The aim here is to find the biaxial strain in the (001) plane at which Zr2HfTiO8 (Pm) has an effective hole mass of 2.61 mₑ, to within 0.05 mₑ, using PBE in CP2K 2026.2. Runs are only possible at the following settings: -3, -1.5, 0, +1.5 and +3 %.

The search begins at 0 %, with a result of 2.99 mₑ. Since the result is too high and the direction is not yet known, a second run at +1.5 % is needed. It yields 2.80 mₑ.

A linear estimate through the two most recent results points to about +3.0 %. At +3 %, the nearest setting available, we get 2.63 mₑ. With the result inside the tolerance around the target of 2.61 mₑ, the search is complete.